Let's find, for Y2ScInN4 (C2/m), the biaxial strain in the (100) plane at which the volume per atom is 13.695 Å³, allowing 0.030 Å³ either way. The calculations are done with PBE in VASP. Before guessing, remember that the setting can only be -1, 0, +1 and +2 %, because those are the runs we are able to do.

Our first run is at 0 %, and it returns 13.509 Å³.

With the value too low, and given that stretching a crystal usually gives it more volume, the next setting to try is +2 %. It gives 13.913 Å³.

Drawing a straight line through these two points, the target falls at roughly +0.9 %. We go to +1 %, the closest setting we can use, and get 13.711 Å³.

So we are within the tolerance of the target and can stop here.